Target: a shortest interatomic distance of 2.862 Å (tolerance 0.010 Å) for SnTe (rock salt), adjusted through the pressure. Method: LDA, the unnamed code. Calculations are available only at 0, 9, 15 and 22.5 GPa.

Starting at 0 GPa, the calculation gives 3.117 Å. Because pressure usually brings the atoms closer together and the present value is too high, setting 15 GPa was taken next. It gave 2.921 Å.

The last two results, connected by a straight line, meet the target at about 19.5 GPa. At 22.5 GPa, the closest available setting, the result is 2.860 Å. The deviation from the target of 2.862 Å is within the tolerance, and the search ends after three runs.